I sought the biaxial strain in the (001) plane at which the in-plane stress of K2LiVS4 (Fddd) reaches 0.385 GPa within 0.080 GPa, using PBEsol calculations in GPAW. Calculations can be carried out only at the following settings: -2, -1, +1 and +2 %.

The first run, at −2 %, gave −0.849 GPa. It is known that more stretching needs more tensile stress. As my value so far was too low, I moved to −1 %, where the calculation gave −0.401 GPa.

From a linear estimate through the last two points, the target should lie at roughly +0.8 %. I chose +1 % as the nearest available setting, which gave 0.361 GPa. With this value inside the tolerance, I stopped the search after three runs in total.